Find one of 11 crystals that contain germanium whose minimum direct gap is 3.124 eV, within 0.090 eV. You compute the candidates one after another using AM05 in SIESTA 5.4.2. A separate PBEsol relaxation fixed the crystal structures before this step.

The table below lists the mean atomic mass of every candidate, which is already known.

| candidate | structure | mean atomic mass (u) |
|---|---|---|
| SiGe | R3m | 50.36 |
| Zr2Hf2GeO10 | R-3m | 51.47 |
| GeO2 | rutile | 34.88 |
| Ge3N4 | Fd-3m | 39.13 |
| Ge2PNO | Cc | 41.25 |
| MnGeO3 | R-3 | 35.11 |
| Si3Ge3N8 | R3 | 29.59 |
| Ge2TeSe | R-3m | 87.96 |
| InAgGe2O6 | R-3 | 46.39 |
| GeSn4Te4Se | R3m | 113.68 |
| Ge2SnSe3 | P3m1 | 83.48 |

Earlier results for crystals that contain germanium show that a higher mean atomic mass mostly goes with a smaller minimum direct gap. We use this to choose the next candidate.

For Ge2SnSe3, the first candidate, you obtain 0.241 eV. To raise the value, you take Si3Ge3N8, with a lower mean atomic mass (29.59 u), and obtain 3.161 eV. That matches the target of 3.124 eV, and the search ends after two runs.